Which of these 9 crystals of three elements has a volume per atom of 20.8 Å³, within 0.6 Å³? We calculate the volume per atom one candidate at a time with PBE in GPAW 26.7.0.

The table gives the known mean atomic mass of each candidate.

\begin{tabular}{lr}
\hline
candidate & mean atomic mass (u) \\
\hline
Ti2RuMo (P2/m) & 73.2 \\
CoNi2Sn6 (I4/mmm) & 98.7 \\
TaNbB2 (R-3m) & 73.9 \\
YRu2P2 (I4/mmm) & 70.6 \\
Li2FeTe2 (P-4m2) & 65.0 \\
ScAlN2 (C2/m) & 25.0 \\
Ag2IBr (P4/mmm) & 105.6 \\
SiGe3O8 (Immm) & 31.2 \\
GaFe6Sn (P-6m2) & 65.4 \\
\hline
\end{tabular}

In earlier results for crystals of three elements, those with a higher mean atomic mass have tended to show a larger volume per atom, and we use that to choose the next candidate.

The search opens with TaNbB2. Its volume per atom is 12.2 Å³. That is too low, so we moved to a crystal with a higher mean atomic mass: Ag2IBr, at 105.6 u. It gives 26.0 Å³. A linear estimate from the last two results points to a mean atomic mass near 93.7 u. The nearest remaining candidate is CoNi2Sn6 (98.7 u), which gives 20.4 Å³. This crystal meets the target of 20.8 Å³, which completes the search.